W2TeS3 (P3m1): reaching a target density by varying the strain along [1-100] under uniaxial stress

The density of W2TeS3 (P3m1) depends on the strain along [1-100] under uniaxial stress. Which strain along [1-100] under uniaxial stress gives 8.363 g/cm³, within 0.005 g/cm³? rev-vdW-DF2 calculations in VASP are used to find out. Runs are available only at -1, -0.5, 0, +0.5 and +1 %.

First run: +1 %, giving 8.296 g/cm³.

Current value: too low. It is known that stretching a crystal usually lowers its density. That points to +0.5 %, which gives 8.322 g/cm³.

By a straight line through the last two results, the target lies near -0.29 %. So the next run is at -0.5 %. It gives 8.375 g/cm³.

The runs at -0.5 % and +0.5 % are on either side of the target. The next one is at 0 % and gives 8.348 g/cm³.

The search ends without a match. -0.5 % and 0 % are neighbours, and 8.363 g/cm³ falls between their results. Neither is close enough. Closest: -0.5 % at 8.375 g/cm³. Linear interpolation puts the target near -0.28 %.